We want the biaxial strain in the (110) plane at which Cu2ZnSnS4 (I-4) has a volume per atom of 19.69 Å³, give or take 0.04 Å³. To find it we run PBEsol calculations with VASP. We're limited here, because the only settings available for a run are 0, +0.8, +1.6 and +2.4 %.

First we try 0 %. That gives 19.44 Å³.
What we have so far is too low. Physics helps here: stretching a crystal usually gives it more volume. Following that, the next setting is +0.8 %, and it gives 19.62 Å³.
Since the last step went the right way without reaching the target, +1.6 % is next, and it gives 19.80 Å³.
No available setting reaches the target. Between +0.8 % and +1.6 %, which are neighbours, the results straddle 19.69 Å³ without either landing within the tolerance. The closer result belongs to +0.8 %, at 19.62 Å³, and if we draw a straight line between the two points, the target falls at about +1.11 %.